From a pool of 9 crystals that contain nitrogen, one candidate at a time is calculated with PBE in Quantum ESPRESSO 7.5, with the goal of finding an effective hole mass of 0.221 mₑ to within 0.030 mₑ. The candidates are listed below together with their band gap, as obtained in earlier calculations.

```
candidate,band gap (eV)
AlGa2In3N6 (Cm),0.5
Al3GaIn2N6 (P3m1),0.8
AlIn2BN4 (I-42m),0.8
B3P2N (P3m1),0.6
Ca6Sb2AsN (Fm-3m),0.6
AlB3N4 (Cm),4.6
Sc3AlGaN5 (Imm2),0.9
MgCN2 (R-3m),3.8
SiGe5N8 (F-43m),1.9
```

For crystals that contain nitrogen, earlier data suggest that the effective hole mass is mostly larger where the band gap is larger, which is used to direct the search.

We begin with MgCN2, for which the effective hole mass is 1.229 mₑ. With the value too high, a smaller band gap is sought, and AlGa2In3N6 (0.5 eV) is selected. It returns 0.226 mₑ. This crystal therefore meets the criterion of 0.221 mₑ, and the search concludes after two runs.